Task: find the biaxial strain in the (10-10) plane that brings the maximum zone-centre phonon frequency without LO shift of WS2 (R3m) to 442 cm⁻¹ (tolerance 1 cm⁻¹). Method: GFN1-xTB, program: tblite 0.8.0. Runs can be carried out at -2, -1, 0, +1 and +2 % and at no other setting.

The search begins at 0 %, where the value is 445 cm⁻¹. Since the value exceeds the target and one run gives no direction, the next run is at −2 %. The result is 451 cm⁻¹. From the last two runs, a straight line puts the target near +1.0 %. Taking the closest setting, +1 %, gives 442 cm⁻¹. The tolerance is met, so no further run is needed.